Reaching a wanted density in SiGe3O8 (R-3): a scan of the biaxial strain in the (0001) plane

For SiGe3O8 (R-3), the biaxial strain in the (0001) plane is varied until the density reaches 6.111 g/cm³ within 0.020 g/cm³, with each run calculated by SevenNet-l3i5 in SevenNet. At settings other than -2.4, -1.2, 0, +1.2 and +2.4 %, no runs could be done.

We start at 0 %, which gives 6.018 g/cm³.

Up to this point the value was too low. It is known that stretching a crystal usually lowers its density, so the search moved to -2.4 % and obtained 6.211 g/cm³.

A linear estimate from the last two runs puts the target at about -1.2 %, so the next run is at -1.2 %, the nearest setting available. It gives 6.114 g/cm³.

The result lies close enough to 6.111 g/cm³ to count as a match, and the search stopped here.